### Search among crystals of three elements for a target band gap

This search goes through 12 crystals of three elements to find a band gap of 5.5 eV within 0.2 eV. The calculations use PBE0 in VASP 6.6.1, one candidate at a time. Before these calculations, the structures were relaxed with r2SCAN.

The mean atomic mass of each candidate is already known and is listed below.

```
candidate  structure  mean atomic mass (u)
Ca3SnO         Pm-3m                    51
AlCuSe2          R3m                    62
Zn4Te3Se       P-43m                    90
CuScO2          R-3m                    35
NaMgBi        P4/nmm                    85
NiCO3           R-3c                    24
Li7SbO6           R3                    19
Ba3In2O6      I4/mmm                    67
Ga2AsP        Pmn2_1                    61
WPbO5             Pm                    67
SrSnO3          Pnma                    51
In5As4N        I-4m2                    89
```

Earlier results are available for crystals of three elements. They show that the band gap mostly falls as the mean atomic mass rises, so a higher mean atomic mass points to a smaller band gap. This guides the selection.

The first calculation, for Ga2AsP, gives 2.6 eV.

Since the value is too low, NiCO3 is taken next for its lower mean atomic mass of 24 u. The result is 5.6 eV.

This value is within the tolerance. The search ends with this crystal, after two runs.